The target was a Poisson's ratio of 0.279 for Mg (hcp), within 0.001, reached by varying the pressure. The calculations used PBEsol in Quantum ESPRESSO. Runs were possible only at 0, 0.5, 1 and 2 GPa.

At 0 GPa, the first run gave 0.274. An initial value below the target, obtained at the limit of the range, left settings on only one side to try. Next was 1 GPa: 0.279. The result fell inside the tolerance, so no further runs were made. The search took two runs.